We look for the strain along [001] under uniaxial stress at which the transverse strain of SnSb (rock salt) reaches -0.118 %, within 0.010 %, and answer this with LDA calculations in SIESTA 5.4.2. We restrict the search to -1, -0.5, +0.5 and +1 %, since the setup allows runs at these settings only.

Our first run uses -0.5 % and returns 0.058 %.

The last run leaves the value too high. It is known that a crystal that is stretched in one direction usually shrinks across it. Accordingly, the next run takes +1 %, giving -0.114 %. This lies within the tolerance, and the search closes after two runs.